### Density of ScTlS2 (P6_3/mmc) as a function of biaxial strain in the (10-10) plane

This section describes a search for the biaxial strain in the (10-10) plane that brings the density of ScTlS2 (P6_3/mmc) to 5.433 g/cm³, within a tolerance of 0.010 g/cm³. All runs used PBE in CP2K 2026.2. Only the settings -1.2, 0, +1.2 and +2.4 % are accessible in these calculations.

The first run, at 0 %, gives 5.528 g/cm³. Our value is too high. We know that stretching a crystal usually lowers its density, so the next setting to try is +1.2 %, and it yields 5.438 g/cm³. This value is close enough to the target of 5.433 g/cm³, and no further runs are needed.